The task is to find the strain along [0001] under uniaxial stress at which GeC (R-3m) has a band gap of 0.308 eV. A result within 0.010 eV counts. We use PBE+D3 in CP2K 2026.2. The structures used here were not relaxed with the same method. They had been relaxed with PBEsol first. The available settings are -1.2, 0, +1.2 and +2.4 %. No values in between can be computed here.

Our starting point is +1.2 %. There the value is 0.394 eV.

Too high. We need a second point to see which way the value moves. At +2.4 % it is 0.310 eV. That is within the tolerance, so the search ends.